Task: among 13 crystals of space group Pa-3, find one with a band gap of 4.18 eV, within 0.20 eV. Method: r2SCAN. Program: VASP. One candidate per run.

The mean nearest-neighbour distance of every candidate is known from earlier calculations:

```json
[
  {"candidate": "AlSb", "mean nearest-neighbour distance (Å)": 2.6393},
  {"candidate": "TiTe2", "mean nearest-neighbour distance (Å)": 2.8784},
  {"candidate": "SnTe2O6", "mean nearest-neighbour distance (Å)": 1.8931},
  {"candidate": "IrTe2", "mean nearest-neighbour distance (Å)": 2.6828},
  {"candidate": "GeN2", "mean nearest-neighbour distance (Å)": 1.6412},
  {"candidate": "PtN2", "mean nearest-neighbour distance (Å)": 1.6415},
  {"candidate": "PdAs2", "mean nearest-neighbour distance (Å)": 2.4537},
  {"candidate": "HfO2", "mean nearest-neighbour distance (Å)": 2.0970},
  {"candidate": "SiN2", "mean nearest-neighbour distance (Å)": 1.6140},
  {"candidate": "CaTe2", "mean nearest-neighbour distance (Å)": 2.9166},
  {"candidate": "InAs", "mean nearest-neighbour distance (Å)": 2.6195},
  {"candidate": "ZnO2", "mean nearest-neighbour distance (Å)": 1.6952},
  {"candidate": "WAs2", "mean nearest-neighbour distance (Å)": 2.5676}
]
```

Guide for the search: in earlier results for crystals of space group Pa-3, the band gap is mostly smaller where the mean nearest-neighbour distance is larger. Run 1 is for InAs. It gives 0.00 eV. Too low. So the next candidate has a smaller mean nearest-neighbour distance. This is SiN2, at 1.6140 Å. Result: 5.76 eV. A straight line through the last two results puts the target at a mean nearest-neighbour distance of about 1.8898 Å. Of the candidates left, SnTe2O6 comes nearest with 1.8931 Å, and it gives 4.30 eV. This crystal meets the target. The search is complete.